We asked at which biaxial strain in the (0001) plane the minimum direct gap of YBe2N2Cl (P-6m2) reaches 2.705 eV, to within 0.020 eV, and answered this with HSE06@PBE calculations in GPAW. The geometries entering these calculations come from a prior relaxation with PBE. Only the settings -1.6, -0.8, 0, +0.8 and +1.6 % are accessible in these calculations.

Starting at +0.8 %, we obtain 3.066 eV. The result is too high, but with only one point the direction of change is unknown. A second run at +1.6 % gives 3.164 eV. Fitting a straight line to the last two points gives an estimate of about -2.15 %. The next run is at the nearest available setting, -1.6 %, and gives 2.706 eV. This value is close enough to the target of 2.705 eV, and no further runs are needed.